Among 9 crystals of space group P-6m2 that contain carbon, I looked for one with a density of states near the Fermi level of 0.85 states/eV per atom to within 0.01 states/eV per atom. The calculations were done with rev-vdW-DF2 in Quantum ESPRESSO 7.5, one candidate at a time. The mean atomic mass of each candidate is already known and is listed below.

| candidate | mean atomic mass (u) |
|---|---|
| BeHg2SiC2 | 77.0 |
| SiGe2C | 46.3 |
| TiSiC2 | 25.0 |
| BeIn2SiC2 | 48.5 |
| BeCu2SiC2 | 31.4 |
| BeAg2SiC2 | 46.1 |
| GePb2C | 124.8 |
| ZrSiC2 | 35.8 |
| BeAu2SiC2 | 75.8 |

Among crystals of space group P-6m2 that contain carbon, a higher mean atomic mass has mostly gone with a higher density of states near the Fermi level in earlier results. That helped decide which candidate to try. Starting with BeIn2SiC2, the result was 0.22 states/eV per atom. Since the result is below the target, I moved to a higher mean atomic mass and took BeHg2SiC2 (77.0 u), which gave 0.36 states/eV per atom. The value is too low, so the next choice was GePb2C, whose mean atomic mass is higher at 124.8 u. It came out at 0.85 states/eV per atom. That matches the target of 0.85 states/eV per atom within the tolerance, so this is the crystal I was looking for. It took three runs to find it.